Calculations with PBE in Quantum ESPRESSO are used to find the share of Zr replaced by Ti at which the density of YZr2Hf (Pmm2) comes to 6.97 g/cm³, within 0.03 g/cm³. The runs are limited to 0, 25, 50, 75 and 100 %, and no other settings can be calculated.

A first run was made at 50 %, giving 7.16 g/cm³. This value is too high, and from a single run the direction of the correction cannot be told, so a second run was made at 0 %. It gave 7.48 g/cm³. The linear estimate based on the last two runs is about 80 %. Since 75 % is the nearest available setting, it was chosen, giving 6.97 g/cm³. The value is accepted, since it falls within the tolerance of the target. The search ends after three runs.